Searching among crystals that contain chromium for a chosen Young's modulus

Which of 16 crystals that contain chromium reaches a Young's modulus of 321.5 GPa, within 10.0 GPa? To answer this, I computed the Young's modulus of one candidate at a time with SevenNet-l3i5 in SevenNet. The following table gives the previously calculated mean nearest-neighbour distance for each candidate.

```
candidate           mean nearest-neighbour distance (Å)
Cr6PdRuN2 (P4/mmm)                                 2.07
YCr2B6 (Immm)                                      1.93
HfTiCr2N4 (P2/m)                                   2.09
Ta2Nb2CrN5 (C2/m)                                  2.10
ZnCr4SnC2 (P-6m2)                                  2.18
Rb2CrAgF6 (Fm-3m)                                  2.24
HfNbCrN3 (P3m1)                                    2.13
Cr3B2 (P4/mbm)                                     2.06
TaCrC2 (R-3m)                                      2.12
ZnCrSi (C2)                                        2.46
Cr3NiPb4 (P-3m1)                                   2.79
CrMo3C2N2 (P-6m2)                                  2.15
Hf2CrN3 (P-3m1)                                    2.17
CrFeCu2Sb2 (P4mm)                                  2.67
MnCr4FeB4 (P4/m)                                   2.05
Ta2CrN3 (Immm)                                     2.11
```

For crystals that contain chromium, previous results indicate that the Young's modulus is mostly lower when the mean nearest-neighbour distance is larger. This guided my selection. I started the search with HfNbCrN3, whose Young's modulus came out as 143.3 GPa. Since the result is below the target, the next candidate was YCr2B6, with a smaller mean nearest-neighbour distance of 1.93 Å. This gave 322.9 GPa. This matches the target of 321.5 GPa within the tolerance, so the search ended here after two runs.